# Screening of crystals that contain antimony for a target mean nearest-neighbour distance

It is to be found which of 11 crystals that contain antimony reaches a mean nearest-neighbour distance of 3.17 Å to within 0.02 Å. For this, PBE calculations in VASP are run on one candidate at a time.

Known values of the mean atomic mass are available for every candidate, as listed here.

| candidate | mean atomic mass (u) |
|---|---|
| Ga2In4Sb3As3 (Pmn2_1) | 99.1 |
| Ga4SbP3 (P-43m) | 61.7 |
| MnSbSe2I (C2/m) | 92.3 |
| CsK3Cd2Hg2Sb4 (P2/m) | 113.6 |
| CoSb2 (Pnnm) | 100.8 |
| Ga2In2SbP3 (Cmm2) | 73.0 |
| YSnSbS4 (I-4m2) | 65.4 |
| GaSb (Pmmn) | 95.7 |
| LaYRu4Sb4 (C2/m) | 111.9 |
| Ga2BSbAs2 (Cm) | 70.3 |
| B4Sb3N (Pmm2) | 52.8 |

Earlier results for crystals that contain antimony show that those with a higher mean atomic mass mostly have a larger mean nearest-neighbour distance. This trend is used to guide the choice of candidates.

A first calculation was made for MnSbSe2I, giving 2.70 Å.

Since the result was too low, CsK3Cd2Hg2Sb4 was chosen next for its higher mean atomic mass of 113.6 u. A value of 3.17 Å was obtained.

Since this crystal meets the target, it is taken as the result of the search, which required two runs.